In this exercise we look for the strain along [100] under uniaxial stress at which Fe6CoNi2Pd (P4mm) has a maximum atomic spin moment of 2.708 μB, within 0.006 μB. The calculations are done with PBEsol in VASP 6.6.1. Only the settings -3, -1.5, 0, +1.5 and +3 % are open to calculation, so the search proceeds over this list alone.

Starting at 0 %, we find 2.758 μB. Because the value is too high and one point fixes no direction, we take a second point at -1.5 %, where we find 2.747 μB. We are closer but not yet there, so we continue in the same direction to -3 %, where we find 2.706 μB. This falls within the tolerance, and with it the search ends after three runs in all. Interpolation between the calculated points puts the setting for exactly 2.708 μB at roughly -2.93 %.